A search among crystals that contain palladium for a crystal with a given density of states near the Fermi level

This search looks among 12 crystals that contain palladium for one whose density of states near the Fermi level is 0.121 states/eV per atom within 0.030 states/eV per atom, calculating candidates one by one with PBEsol in Quantum ESPRESSO. Earlier calculations provide the volume per atom for every candidate, as summarised below.

| candidate | structure | volume per atom (Å³) |
|---|---|---|
| MnFeCo3Pd3 | Amm2 | 12.572 |
| FeNiPdPt | Pmmm | 13.065 |
| PdF2 | rutile | 13.454 |
| Fe3PdPt3 | R3 | 13.675 |
| GaPd5As | P4/mmm | 15.159 |
| PdPtGe2 | Pmc2_1 | 15.974 |
| Cu2PdSn | P2_1/m | 14.471 |
| LiAl2HgPd4 | R-3m | 14.603 |
| TlPd3 | I4/mmm | 16.095 |
| FeCo2Pd | I4/mmm | 11.854 |
| PdPtSi2 | Pmc2_1 | 14.698 |
| Pd2Ge | P6_3/mmc | 14.634 |

The choice of candidates was guided by earlier results for crystals that contain palladium, in which a larger volume per atom mostly came with a lower density of states near the Fermi level.

1. The first calculation, for FeCo2Pd, yields 0.951 states/eV per atom.
2. With the result too high, the search moves to GaPd5As, whose volume per atom of 15.159 Å³ is larger, and obtains 0.125 states/eV per atom.

After two runs, GaPd5As gives 0.125 states/eV per atom, which meets the target of 0.121 states/eV per atom.